# WMoO6 (P4/mmm): adjusting pressure to reach a prescribed lattice parameter a

This search seeks the pressure for which WMoO6 (P4/mmm) has a lattice parameter a of 3.769 Å, with a tolerance of 0.003 Å. Each run is a PET-OMAD-S calculation performed in UPET. Calculations are available only at the following settings: 0, 3, 6 and 12 GPa.

Starting at 0 GPa, one obtains 3.799 Å. So far the value is too high. It is known that pressure usually shortens the lattice parameters. The search therefore moves to 3 GPa, and the result is 3.783 Å. Drawing a straight line through the two most recent points, one expects the target at roughly 5.6 GPa. The run at 6 GPa, the nearest available setting, gives 3.767 Å. The target of 3.769 Å is thereby met within the tolerance, and the search stops here.

The complete set of runs, arranged in the order in which they were made, is given in the table below.

```
pressure (GPa)  a (Å)
0               3.799
3               3.783
6               3.767
```